The aim was to find which of 14 crystals of space group P3m1 had a minimum direct gap of 2.7 eV, within 0.1 eV. The minimum direct gap was calculated with SCAN in VASP for one candidate at a time. Before these calculations, the structures were relaxed with rev-vdW-DF2.

The following table gives the mean atomic mass of each candidate, which was known before the search began.

```
candidate   mean atomic mass (u)
PbIBr                     138.00
ScGe2SbS5                  52.48
Ge2SbAsTe5                108.88
Sn3Se2S4                   71.37
WMoTeSe3                  107.38
GaGe2BiSe5                 90.98
AlBN2                      16.45
W2SeS3                     90.47
W2Se3S                    106.11
ScGe2SbSe5                 78.54
Ge2BiSbTe5                123.78
ScGe2SbTe5                105.55
Zr3Se2S4                   62.21
ScBN2                      20.95
```

Earlier results for crystals of space group P3m1 showed that those with a higher mean atomic mass mostly had a smaller minimum direct gap, and this guided the choice of candidates.

1. W2Se3S was calculated first, and its minimum direct gap was found to be 1.0 eV.
2. To raise the result, a candidate with a lower mean atomic mass was selected, namely ScGe2SbS5 (52.48 u). It gave 0.9 eV.
3. The result for ScGe2SbS5 moved away from the target, contrary to the rule of thumb, which showed that the mean atomic mass was not the only factor. As the value fell short of the target, the next candidate was AlBN2, whose mean atomic mass was lower at 16.45 u. The result was 3.2 eV.
4. By a linear estimate from the two latest results, the target corresponds to a mean atomic mass of about 24.28 u. The closest remaining candidate, ScBN2 at 20.95 u, yielded 2.7 eV.

The crystal was therefore the one sought, and the search concluded.